**Tuning the volume per atom of V (bcc) by biaxial strain in the (001) plane**

We ask at which biaxial strain in the (001) plane the volume per atom of V (bcc) reaches 13.47 Å³, within 0.01 Å³. PET-MAD-S 1.6 calculations in UPET answer this. Calculations are available only at -1, -0.5, 0, +0.5 and +1 %.

The search begins at +1 %, with a result of 13.60 Å³.

So far the value is too high. The next setting is 0 %, chosen because stretching a crystal usually gives it more volume. It gives 13.47 Å³. The result lies within the tolerance. The search ends after two runs.